Finding the biaxial strain in the (001) plane at which LiInO2 (I4_1/amd) reaches a target minimum direct gap

Which biaxial strain in the (001) plane gives LiInO2 (I4_1/amd) a minimum direct gap of 4.097 eV, allowing 0.010 eV? The answer comes from calculations with HSE06@PBE, run in GPAW. The crystal structures had been relaxed with PBEsol before these calculations. Runs can only be done at -3, -1.5, 0, +1.5 and +3 %. Nothing in between is available.

The search begins at 0 %, with a result of 4.031 eV. The value is below the target. To find the direction, a second run is made at +1.5 %, giving 3.987 eV.

The last step went the wrong way, so the next run is at −3 %, on the other side. It gives 4.151 eV. Joining the last two results by a straight line gives about −1.5 % for the target. At −1.5 %, the nearest setting, the result is 4.093 eV. The search ends at −1.5 %, where the value of 4.093 eV meets the target of 4.097 eV.